# Finding the pressure that gives CaZn2 (Imma) the wanted mean nearest-neighbour distance

The goal is to find the pressure at which the mean nearest-neighbour distance for CaZn2 (Imma) comes to 2.748 Å, within 0.002 Å. I ran PET-MAD-S 1.6 calculations in UPET 0.3.1 at several settings. Only 0, 1, 2 and 3 GPa are available as settings for the runs, so intermediate values can't be checked directly.

Starting at 0 GPa, the result is 2.764 Å.

The value so far is too high. Since pressure usually brings the atoms closer together, the next setting to try is 1 GPa, which gave 2.748 Å. Good enough, as it's inside the tolerance, and the search ends there.